## Finding the share of Cd replaced by Zn that gives CdO (zinc blende) the Young's modulus we want

Here is how I looked for the share of Cd replaced by Zn that brings the Young's modulus of CdO (zinc blende) to 76 GPa, within 3 GPa. All runs used MACE-MPA-0 in MACE. The setup allows runs at 0, 25, 50, 75 and 100 %, but not at any other setting.

First I tried 25 % and got 59 GPa.

Too low, but with only one run I couldn't tell which way to move. A second run at 50 % gave 74 GPa.

That was close enough, so the search ended after two runs.